We seek the biaxial strain in the (001) plane that brings the band gap of TiS3 (P2_1/m) to 0.582 eV. The tolerance is 0.005 eV. Calculations use r2SCAN+rVV10 in VASP. Calculations are available only at -1, 0, +1 and +2 %.

A first run at 0 % yields 0.510 eV. This falls short of the target. A single run gives no direction. At +2 %, the result is 0.583 eV. The target is reached within the tolerance. In total, two runs were made.